The question considered here is which biaxial strain in the (0001) plane gives TaNb3C2N2 (R-3m) a mean nearest-neighbour distance of 2.2349 Å, to within 0.0010 Å. It is answered with MACE-MPA-0 calculations carried out in MACE 0.3.16. The set of settings at which calculations were possible is limited to -1.6, -0.8, 0, +0.8 and +1.6 %.

A first run is made at 0 %, giving 2.2294 Å. The search has so far produced a value that is too low. As stretching a crystal usually moves its atoms apart, the next run is made at +1.6 %, which returns 2.2399 Å. A straight line through the last two results reaches the target at about +0.84 %. The nearest available setting is +0.8 %, which gives 2.2345 Å. The target is thus reached within the tolerance, and the search ends here.